This entry tracks a search over biaxial strain in the (001) plane for CsPbCl3 (cubic perovskite). The target is a strain normal to the plane of −0.290 % within 0.030 %, and each run uses r2SCAN in VASP. Only -1, -0.5, +0.5 and +1 % are available as settings for the runs.

Starting point −1 % yields 0.298 %. Current result is too high, and a crystal that is stretched in a plane usually gets thinner across it. That points to −0.5 %, which comes out at 0.148 %.

Fitting a straight line to the last pair of runs points to about +0.96 %. At +1 %, the nearest setting on offer, the result is −0.283 %. Done after three runs: +1 % gives −0.283 %, close enough to −0.290 %.